Target: a density of states near the Fermi level of 0.48 states/eV per atom for LiAg (CsCl type), within 0.04 states/eV per atom. Variable: share of Li replaced by La. Method: PBEsol in VASP 6.6.1. The set of possible settings is fixed. It consists of 0, 25, 50, 75 and 100 %.

The search begins at 50 %, with a result of 0.61 states/eV per atom. Too high. A single run cannot tell which way to go. The next run is at 75 %: 0.88 states/eV per atom. The last change made things worse. Going the other way, the run at 0 % gives 0.27 states/eV per atom. The last two runs define a straight line. It hits the target near 26 %. The run at 25 %, the nearest setting, gives 0.46 states/eV per atom. The target was 0.48 states/eV per atom. This result is within the tolerance, so the search ends.